Screening crystals of space group P6_3/mmc that contain platinum for a target maximum zone-centre phonon frequency without LO shift

Among 9 crystals of space group P6_3/mmc that contain platinum, the search looks for a maximum zone-centre phonon frequency without LO shift of 183 cm⁻¹, within 10 cm⁻¹. Each candidate is calculated in turn with PBEsol in the unnamed code.

Known mean atomic masses of the candidates:

| candidate | mean atomic mass (u) |
|---|---|
| NbPt3 | 170 |
| YGaPt2 | 137 |
| Ta2Al3Pt | 106 |
| Mg2PtSn | 91 |
| Nb2Al3Pt | 77 |
| Zn3Pt2 | 117 |
| MnPtGe | 108 |
| Ag3Pt | 130 |
| Pt2Bi3 | 203 |

Earlier results for crystals of space group P6_3/mmc that contain platinum show that those with a higher mean atomic mass mostly have a lower maximum zone-centre phonon frequency without LO shift. This guides the choice here. For Nb2Al3Pt, the first candidate, the result is 533 cm⁻¹. The result exceeds the target, so the search moves to a higher mean atomic mass: NbPt3 (170 u) yields 190 cm⁻¹. This is the crystal that was sought, and the search ends.